We want to know at which pressure the mean nearest-neighbour distance of ScAlO3 (R3c) comes to 1.870 Å, allowing 0.001 Å either way. Rigid-ion Morse calculations in LAMMPS will tell us. You can only run the calculation at the following settings: 0, 2.5, 5 and 7.5 GPa.

The calculation at 0 GPa comes out at 1.875 Å.

We move to 2.5 GPa, since the value so far is too high and pressure usually brings the atoms closer together. This run gives 1.873 Å.

The direction was right, the step too small. At 7.5 GPa, further along, the result is 1.867 Å.

Fitting a straight line through the last two runs gives about 5.0 GPa for the target. The next run is therefore at 5 GPa, the nearest available setting, and gives 1.870 Å.

That is close enough to the target of 1.870 Å, and we stop after four runs.